Calculations with r2SCAN+rVV10 in VASP are used to locate the biaxial strain in the (0001) plane at which AlN (wurtzite) has a volume per atom of 10.51 Å³, within 0.03 Å³. Calculations are available only at -2, -1, 0, +1 and +2 %.

A first calculation at 0 % yields 10.35 Å³. So far the value is too low. It is known that stretching a crystal usually gives it more volume. The next run accordingly used +1 % and obtained 10.50 Å³. The value falls within the tolerance, which ends the search after two runs.